At which strain along [001] under uniaxial stress does the transverse strain of Ba2TaBiO6 (Fm-3m) reach 0.19 %, within 0.04 %? We answer this with PBE calculations in Quantum ESPRESSO 7.5. Only the settings -2, -1, +1 and +2 % are available for runs.

The first run, at +1 %, gives −0.21 %. Because a crystal that is stretched in one direction usually shrinks across it, a value that is too low points to −1 %. That run gives 0.21 %. The result is within the tolerance, so no more runs are needed. The search took two runs.